# On the biaxial strain in the (0001) plane required for a given mean nearest-neighbour distance of Ta5V2SiC6 (R3m)

To find the biaxial strain in the (0001) plane at which Ta5V2SiC6 (R3m) has a mean nearest-neighbour distance of 2.2140 Å (within 0.0020 Å), I ran a series of PET-OMat-S calculations in UPET. It should be said that the calculations are restricted to 0, +1, +2 and +3 %.

At +2 %, the calculation gives 2.2184 Å. Because stretching a crystal usually moves its atoms apart, and the current value is too high, the appropriate next step is +1 %. The run there gives 2.2103 Å. This concludes the search without success. The results for +1 % and +2 % lie on either side of the target of 2.2140 Å, and no setting exists between them, but both miss the tolerance. Closest is +1 %, which gives 2.2103 Å. Linear interpolation puts the target at approximately +1.5 %.